The search concerns NiO2 (CdI2 type) and asks which strain along [1-100] under uniaxial stress brings its volume per atom to 9.734 Å³, within 0.007 Å³. The answer is obtained from r2SCAN+D3(BJ) calculations in the unnamed code. Calculations are available only at -1.6, -0.8, 0, +0.8 and +1.6 %.

Initially, a run is made at -0.8 %. It returns 9.721 Å³. So far the result is too low. It is known that stretching a crystal usually gives it more volume. The search therefore moves to +0.8 %, and the result there is 9.783 Å³. As the target falls between the values obtained at -0.8 % and +0.8 %, an intermediate run is made at 0 %. The result is 9.754 Å³. No available setting meets the target. The results for the adjacent settings -0.8 % and 0 % bracket 9.734 Å³, yet both fall outside the tolerance. The nearest result is that of -0.8 %, namely 9.721 Å³, and a straight line between the two results reaches the target at roughly -0.48 %.